The task for Ti3Al2Cu (P2/m) is to find the biaxial strain in the (001) plane that brings its density to 4.570 g/cm³, within 0.010 g/cm³, using MACE-MPA-0 calculations in MACE 0.3.16. Runs can be done at -1, 0, +1 and +2 % only.

Run 1, at 0 %, comes out at 4.631 g/cm³. Result too high at this point. It is known that stretching a crystal usually lowers its density. Following that, +1 % was tried and gave 4.567 g/cm³. This meets the tolerance. Search finished. By interpolation, the setting for exactly 4.570 g/cm³ is about +0.95 %.